Target: an elastic constant C44 of 86 GPa, within 5 GPa. Candidates: 11 crystals of space group Pm-3m. Method: PBEsol in VASP, one candidate per run.

The mean nearest-neighbour distance of the candidates, from earlier calculations, is listed below.

```
candidate  mean nearest-neighbour distance (Å)
Lu3PbC                                    2.55
Ca3AsBr3                                  2.93
Sc3InC                                    2.44
Zn4TeSe3                                  2.69
Sc3GaN                                    2.35
K3BrO                                     2.80
Ti4BN3                                    2.13
Sr3PN                                     2.72
Y3PbC                                     2.63
HfTi3N4                                   2.15
MgNi3B                                    2.07
```

For crystals of space group Pm-3m, mean nearest-neighbour distance and elastic constant C44 mostly move in opposite directions in earlier results. A larger mean nearest-neighbour distance therefore suggests a lower elastic constant C44.

The search begins with Ti4BN3, which gives 170 GPa.

Since the value is too high, we try Lu3PbC. Its mean nearest-neighbour distance of 2.55 Å is larger. The result is 63 GPa.

A linear estimate from the last two results points to a mean nearest-neighbour distance near 2.46 Å. The closest remaining candidate is Sc3InC (2.44 Å). Its result is 84 GPa.

This crystal matches the target of 86 GPa. No further candidates are needed.